I looked for the biaxial strain in the (0001) plane at which MoP (WC type) has a volume per atom of 14.61 Å³, allowing 0.05 Å³ either way, using PBEsol in VASP. The calculations can only be carried out at -2.4, -1.2, 0, +1.2 and +2.4 %, so the answer is limited to these settings.

I began at -2.4 %, which gave 13.69 Å³.

It is known that stretching a crystal usually gives it more volume. As the value was too low, the next run used -1.2 %, and the result was 13.92 Å³.

The last two runs, joined by a straight line, suggest about +2.4 %. At +2.4 %, the nearest setting available, the result was 14.62 Å³.

As this is within the tolerance, no further runs were needed. The search took three runs in total.